The task is to pick, from 13 films with (100) faces that contain germanium, a crystal whose work function is 4.360 eV, give or take 0.030 eV. Each candidate is calculated in turn with r2SCAN, using VASP 6.6.1.

For each candidate, the mean nearest-neighbour distance is already known from earlier calculations. The table that follows lists them.

```
candidate,crystal structure,film,mean nearest-neighbour distance (Å)
TiNbSi3Ge(100),C2,8.4 Å,2.543
NiGe(100),Pnma,10.6 Å,2.339
PtGe(100),Pnma,11.5 Å,2.476
TiNbSi2Ge2(100),C2,4.3 Å,2.515
PdIrGe(100),P4/nmm,5.8 Å,2.453
CoPtSiGe(100),Pmn2_1,8.7 Å,2.313
Cu2GeSe3(100),Imm2,6.0 Å,2.352
LaRhGe3(100),I4mm,4.4 Å,2.611
LaScGe(100),I4/mmm,6.5 Å,2.961
Pt2SiGe(100),Pmn2_1,5.4 Å,2.408
PtIrSiGe(100),Pmn2_1,3.6 Å,2.373
HfNiGe2(100),Pmn2_1,7.8 Å,2.457
NiRuSiGe(100),P2_1,4.7 Å,2.386
```

Earlier results for films with (100) faces that contain germanium show that those with a larger mean nearest-neighbour distance mostly have a smaller work function. We can use this to guide our choice among the candidates.

We begin the search with NiRuSiGe(100). The result is 4.400 eV.

The result is above the target. Moving to a larger mean nearest-neighbour distance leads to Pt2SiGe(100), whose mean nearest-neighbour distance is 2.408 Å. The calculation gives 4.875 eV.

The result for Pt2SiGe(100) moved away from the target, against the rule of thumb. So the mean nearest-neighbour distance is not all that matters here. We continue the search. To bring the value down, a crystal with a larger mean nearest-neighbour distance is needed. LaRhGe3(100), with a mean nearest-neighbour distance of 2.611 Å, gives 4.240 eV.

A straight line through the last two results puts the target at a mean nearest-neighbour distance of about 2.573 Å. Of the candidates left, TiNbSi3Ge(100) comes nearest, with 2.543 Å, and it gives 4.324 eV.

Joining the last two results with a straight line points to a mean nearest-neighbour distance near 2.514 Å. We choose TiNbSi2Ge2(100), whose mean nearest-neighbour distance of 2.515 Å is closest, and get 4.358 eV.

This matches the target of 4.360 eV, so this crystal is the one we were looking for. The search took five runs.